We seek the strain along [110] under uniaxial stress at which the band gap of ScInN2 (P4/mmm) equals 0.602 eV to within 0.004 eV. The calculations use PBEsol as implemented in Quantum ESPRESSO 7.5. Runs are limited to -3, -2, -1 and 0 %, and no intermediate settings are available.

A first calculation is made at 0 % and gives 0.576 eV.

At the extreme setting used first, the value was too low. Settings on one side are therefore the only ones left, and -1 % was tried next. It gave 0.601 eV. The result is within the tolerance of the target value, so no further runs are needed.